Of 11 crystals of four elements, one is sought whose Young's modulus is 147.9 GPa, within 5.0 GPa. Runs use SevenNet-0 in SevenNet, one candidate after another.

Earlier calculations give the volume per atom of each candidate, as listed below.

```
candidate    structure  volume per atom (Å³)
BaSrRu2O6         Amm2                13.153
Sr2HfPbO6        Fm-3m                14.934
Sr2TaSnO6       P4/mmm                13.910
Ba2NaRuO6        Fm-3m                14.609
BaHf2PbO6         Pmm2                14.734
RbNa2BiI6        Fm-3m                53.008
YFeNi2Pt2         Amm2                15.894
HfZnCu2S4        I-42m                20.212
LiHfFeO4         I-4m2                11.697
MgCd2NiO4         P3m1                14.567
Al2In3As2P3         Cm                24.982
```

Earlier results for crystals of four elements show that those with a larger volume per atom mostly have a lower Young's modulus. This guides the choice here, though the rule is drawn from crystals of four elements only.

1. The search starts with HfZnCu2S4, whose Young's modulus comes out at 50.0 GPa.
2. That is too low, so next comes a crystal with a smaller volume per atom: LiHfFeO4, at 11.697 Å³. It gives 146.7 GPa.

This is the crystal that was looked for, so the search ends here.